At which pressure does the volume per atom of Al4SbAsP2 (Pmm2) come to 21.57 Å³, within 0.08 Å³? We determine this with PBE+D3 in CP2K. Only the settings 0, 1.5, 3 and 6 GPa are open to calculation.

Our first run uses 1.5 GPa and returns 22.79 Å³.

The current result is too high. It is known that pressure lowers the volume per atom. The search accordingly steps to 3 GPa, where the value becomes 22.36 Å³.

A straight line through the two latest results crosses the target near 5.8 GPa. We therefore calculate at 6 GPa, the nearest setting, and get 21.61 Å³.

The result meets the target within the tolerance, and the search stops after three runs.